### Matching a target maximum zone-centre phonon frequency without LO shift within a set of crystals of three elements

Which of 14 crystals of three elements has a maximum zone-centre phonon frequency without LO shift of 160.54 cm⁻¹ (tolerance 20.00 cm⁻¹)? Candidates are evaluated sequentially with PBE in the unnamed code.

The volume per atom of the candidates, known from previous calculations, is listed below.

```
candidate         volume per atom (Å³)
Ga2PN (P-4m2)                     16.0
HfNiO3 (R-3)                      11.5
TiNbAl6 (Cmmm)                    16.0
NbGeO4 (Cmmm)                     10.9
Ca3PbF8 (P4/mmm)                  14.9
HfSi2Ge3 (Cm)                     21.0
LaAl3Ag (I4mm)                    21.3
LuGa3O6 (Cm)                      12.7
Na2SO4 (Cmcm)                     13.1
Y3GaN4 (R-3m)                     13.5
SiGe2C (Pmm2)                     16.3
Ag2PtF6 (P-3m1)                   14.0
AlIn3P4 (P-43m)                   24.9
Eu2TeS (P4/mmm)                   30.4
```

Among crystals of three elements, previous calculations indicate that those with a larger volume per atom mostly have a lower maximum zone-centre phonon frequency without LO shift, which is used to select the next candidate. Starting with Ga2PN, the maximum zone-centre phonon frequency without LO shift is 477.21 cm⁻¹. Since the result is too high, the next candidate has a larger volume per atom. AlIn3P4, with 24.9 Å³, gives 379.03 cm⁻¹. This is above the target, so the next candidate has a larger volume per atom: Eu2TeS, with a volume per atom of 30.4 Å³. It gives 151.63 cm⁻¹. Eu2TeS meets the target with 151.63 cm⁻¹ (target 160.54 cm⁻¹), after three runs.